Determination of the thickness of a film with (001) faces that yields a target mean nearest-neighbour distance in Pd (fcc)

At which thickness of a film with (001) faces does the mean nearest-neighbour distance of Pd (fcc) come to 2.7215 Å, within 0.0004 Å? This is determined from PBEsol calculations carried out in Quantum ESPRESSO 7.5. Within the present scheme, calculations are possible exclusively at 5.8, 7.8, 9.7 and 11.6 Å.

The initial run is made at 9.7 Å and yields 2.7264 Å. As the result is too high and its dependence on the setting is not yet known, a second run follows at 5.8 Å, which yields 2.7207 Å. The results at 5.8 Å and 9.7 Å lie on opposite sides of the target. At 7.8 Å, between these two settings, the value is 2.7216 Å. Since this is within the tolerance, the search terminates here, having required three runs.